### Zn3AsP (Cmme): finding the pressure that gives a chosen mean nearest-neighbour distance

For Zn3AsP (Cmme), the mean nearest-neighbour distance depends on the pressure. Runs with r2SCAN in VASP are used to find where it equals 2.42 Å, within 0.01 Å. Runs are possible at 0, 4, 8 and 16 GPa and at no other setting.

At 0 GPa, the calculation yields 2.46 Å. The current value is too high. Since pressure usually brings the atoms closer together, the setting should move accordingly. The next run uses 8 GPa. Its value is 2.39 Å. A linear estimate from the last two runs puts the target near 4.6 GPa. We run at 4 GPa, the closest available setting, and obtain 2.42 Å. This value is close enough to the target of 2.42 Å. No further run is needed.